To find the biaxial strain in the (11-20) plane at which Zr2Nb3C2N3 (R3m) has a mean nearest-neighbour distance of 2.226 Å, within 0.002 Å, a series of PET-OMat-S calculations was run in UPET 0.3.1. Only the settings -2, -1, 0, +1 and +2 % were available for the runs.

The first run, at +1 %, gives 2.247 Å. At this point the result is too high. It is known that stretching a crystal usually moves its atoms apart. This points the search toward -1 %, where the value is 2.225 Å. This meets the target of 2.226 Å within the tolerance, so the search stops after two runs. Between the runs, the value would equal 2.226 Å exactly at roughly -0.91 %, by interpolation.